So, for ZrHfNbN3 (I4mm), we're looking for the biaxial strain in the (001) plane where the volume per atom comes out at 11.870 Å³, within 0.020 Å³. Each run is a PBE calculation in VASP 6.6.1. Our options for the calculation are -0.8, 0, +0.8 and +1.6 %. Any answer has to be one of these.

Starting with 0 %, the result is 11.570 Å³.

So far the result is too low. We know that stretching a crystal usually gives it more volume. That points us to +1.6 %, which comes out at 11.860 Å³.

That is within the tolerance, so we stop.